**Finding the shear strain between [0001] and [1-100] that gives Zr5Sn3O (P6_3/mcm) a chosen mean nearest-neighbour distance**

Runs with r2SCAN in VASP 6.6.1 are used to find the shear strain between [0001] and [1-100] that brings the mean nearest-neighbour distance of Zr5Sn3O (P6_3/mcm) to 2.66 Å, within 0.01 Å. The choice is limited to 0, +2.25, +4.5 and +6.75 %, since runs are possible only there.

The first result, at 0 %, is 2.70 Å. At the first setting, which lies at one end of those available, the value is too high. It follows that the next candidate is +4.5 %. This run gives 2.66 Å. That is close enough to 2.66 Å. The search needed two runs in all.